Matching a desired elastic constant C12 within a set of crystals of space group P-3m1 that contain sulfur

We want to find, among 14 crystals of space group P-3m1 that contain sulfur, one whose elastic constant C12 is 21.64 GPa to within 5.00 GPa. Each candidate is calculated in turn with SevenNet-0 in SevenNet.

Earlier calculations give the formation energy for every candidate, as listed in the following table.

| candidate | formation energy (eV/atom) |
|---|---|
| Sr2ZrTiS6 | -1.60 |
| ScGaAu2S4 | -0.83 |
| Zn6SeSO4 | -0.94 |
| Sr2ZrGeS6 | -1.31 |
| Ba2TiNbS6 | -1.58 |
| Pb3SeS2 | -0.55 |
| Ce2TeS2 | -1.85 |
| Hf2SN2 | -1.81 |
| Y2S3 | -2.00 |
| Sr2ZrVS6 | -1.46 |
| Pb3Se2S | -0.56 |
| Mg3SO2 | -2.08 |
| Ca6SeSO4 | -2.53 |
| Ce2ZrS6 | -1.64 |

For crystals of space group P-3m1 that contain sulfur, a higher formation energy mostly goes with a lower elastic constant C12, as earlier results show. We use this to choose among the candidates.

Starting with Ca6SeSO4, we obtain 55.03 GPa.

The value lies above the target, so the next candidate should have a higher formation energy. We choose Mg3SO2 (-2.08 eV/atom) and obtain 84.61 GPa.

The result for Mg3SO2 moved away from the target, against the rule of thumb, so the formation energy is evidently not all that matters. Being above the target, this points to a higher formation energy, so we try Sr2ZrGeS6 at -1.31 eV/atom. It yields 33.57 GPa.

The last two results, taken along a straight line, point to a formation energy of about -1.13 eV/atom. Among those left, Zn6SeSO4 with -0.94 eV/atom is nearest, and it gives 146.79 GPa.

With Zn6SeSO4 the result moved away from the target, so the formation energy does not account for everything. Since the result is too high, we move to Pb3Se2S, whose formation energy of -0.56 eV/atom is higher. Its result is 26.25 GPa.

It matches the target of 21.64 GPa, and the search stops with this crystal.